The search covers 10 crystals that contain gallium, looking for a volume per atom of 12.29 Å³ give or take 0.60 Å³. Each candidate is calculated in turn, with PET-OMat-S+D3(BJ) in UPET 0.3.1.

Each candidate's mean atomic mass is known beforehand. The values are as follows.

```
candidate   structure  mean atomic mass (u)
Ga2SbP          P-4m2                 73.05
Ga3InN4         P-43m                 47.50
NaGaTe2        I4/mcm                 86.98
Ga4SbAsP2          Pm                 67.19
Ga8Te4Se3S       P3m1                 83.57
AlGa3O6            Cm                 33.21
Ga3As2P            Cc                 65.00
Ga2AsP         Pmn2_1                 61.34
GaCuW2O8           P2                 52.41
Ga5InP6            Cm                 54.11
```

Earlier results for crystals that contain gallium show that those with a higher mean atomic mass mostly have a larger volume per atom. This guides the choice here, though the rule is drawn from crystals that contain gallium only. For Ga5InP6, the first candidate, the volume per atom is 21.04 Å³. That is too high, so next comes a crystal with a lower mean atomic mass: Ga3InN4, at 47.50 u. It gives 12.50 Å³. The crystal matches the target of 12.29 Å³, so no further crystals need checking.